Which of 12 crystals that contain zirconium has a formation energy of -2.71 eV/atom, within 0.10 eV/atom? To find out, we calculate the formation energy with PBE in GPAW 26.7.0, one candidate at a time. What we already know is the mean atomic mass of each crystal:

| candidate | mean atomic mass (u) |
|---|---|
| ZrVMo2Si4 (Pmm2) | 55.80 |
| ZrAl2Sn (Pmm2) | 65.97 |
| BaZrAl2S6 (I-42m) | 47.49 |
| ZrTa4C5 (Immm) | 87.51 |
| Zr2TiGeO8 (P-4m2) | 35.91 |
| ZrTi2GeO8 (Imm2) | 32.30 |
| Zr2SiGeO8 (Pmmm) | 34.26 |
| Sr2ZrHfO6 (C2/m) | 54.09 |
| ZrTiGe2 (P-6m2) | 71.09 |
| ZrRuN2 (P-3m1) | 55.08 |
| Zr4Hf3In (Pmm2) | 126.90 |
| Zr2Si2GeSnN8 (Pm) | 38.72 |

Earlier results for crystals that contain zirconium offer a useful guide: those with a higher mean atomic mass mostly have a higher formation energy as well. Our first calculation, for ZrAl2Sn, gives -0.19 eV/atom. That is too high, so the next pick has a lower mean atomic mass: ZrTi2GeO8, at 32.30 u. It gives -2.71 eV/atom. That matches the target of -2.71 eV/atom, so this crystal is the one the search was after.